Finding the pressure that gives HgPbTe2 (R-3m) a chosen volume per atom

This section searches for the pressure that gives HgPbTe2 (R-3m) a volume per atom of 30.77 Å³, within 0.10 Å³, using r2SCAN in VASP. The available settings are 0, 1, 2 and 4 GPa. Calculations at any other setting cannot be requested.

A first run at 0 GPa yields 31.43 Å³.
So far the result is too high, and pressure lowers the volume per atom. The search therefore moves to 1 GPa, on the side that corrects this, and obtains 30.78 Å³.
With that, the target is reached within the tolerance and the workflow stops.